The aim is to find the strain along [001] under uniaxial stress at which the minimum direct gap of SiGe3Sn2N8 (Cm) equals 1.205 eV to within 0.010 eV. I use PBEsol calculations carried out with VASP 6.6.1. For this question I was limited to -2.4, -1.2, 0, +1.2 and +2.4 %.

I start at 0 % and obtain 1.142 eV. The value so far falls short of the target. To find the right direction, I make a second run at −2.4 % and find 1.239 eV. The last two runs, joined by a straight line, put the target at roughly −1.6 %. At −1.2 %, the nearest available setting, I find 1.205 eV. This matches the target of 1.205 eV within the tolerance, so I stopped the search after three runs.